# Tuning the mean nearest-neighbour distance of Mg2ZnCdO4 (R3m) by adjusting the pressure

Calculations with PET-OMat-S, run in UPET, are used to find the pressure that brings the mean nearest-neighbour distance of Mg2ZnCdO4 (R3m) to 2.155 Å, allowing 0.001 Å either way. Any answer has to come from a short list, since runs are available at 0, 1.5, 3 and 4.5 GPa and nowhere in between.

At 3 GPa, the starting point, the result is 2.162 Å.

So far the value is too high. Since pressure usually brings the atoms closer together, the next setting to try is 4.5 GPa, which gives 2.155 Å. Close enough to the target of 2.155 Å, that result ends the search.